Which thickness of a film with (110) faces gives AlRh (CsCl type) a density of states near the Fermi level of 0.334 states/eV per atom within 0.008 states/eV per atom? Runs with PBEsol in VASP answer this. Geometries come from a relaxation with PBE. Calculations can be run at 6.4, 8.5, 10.6 and 12.7 Å and at no other settings.

At 6.4 Å the value is 0.482 states/eV per atom.

With the value from the extreme setting too high, the search moves inward to 10.6 Å, which gives 0.361 states/eV per atom.

Moving further the same way, to 12.7 Å, gives 0.330 states/eV per atom.

The search is complete after three runs, as this result lies within tolerance.